## Tuning the maximum zone-centre phonon frequency without LO shift of CO2 (R-3c) by pressure

At which pressure does the maximum zone-centre phonon frequency without LO shift of CO2 (R-3c) reach 2393.82 cm⁻¹, within 1.00 cm⁻¹? PET-OMAD-S+D3(BJ) calculations in UPET answer this. Only 0, 1, 2, 3 and 4 GPa are available as settings for the runs.

The first run, at 0 GPa, gives 2379.84 cm⁻¹.

With the starting setting at one end of the range giving too low a value, all remaining candidates lie on one side. Running 1 GPa gives 2387.42 cm⁻¹.

From a straight line through the last two points, the target lies at about 1.8 GPa. At 2 GPa, the nearest available setting, the run gives 2393.70 cm⁻¹.

That meets the target 2393.82 cm⁻¹ within the tolerance. Search complete after three runs.